## Ba2TiPbO6 (Fm-3m): which biaxial strain in the (001) plane gave the electronic permittivity we were after

We wanted to find the biaxial strain in the (001) plane at which Ba2TiPbO6 (Fm-3m) had an electronic permittivity of 6.32, give or take 0.02. For that we ran PBEsol in VASP. Only the settings 0, +1, +2 and +3 % are admissible for the calculations.

The first run, at 0 %, gave 6.09.
That first run, at the outermost setting, gave a value that was too low. Nothing lay past it, so we went the other way to +2 %, and the result was 6.26.
The linear estimate from the last two runs put the target at about +2.7 %, so we went to +3 %, the nearest available setting. That gave 6.35.
The target, 6.32, fell between the results for +2 % and +3 %, two settings right next to each other. Neither result was close enough, so the search stopped there. The best we had was +3 %, at 6.35. Interpolating linearly, we estimated that the target lay at about +2.7 %.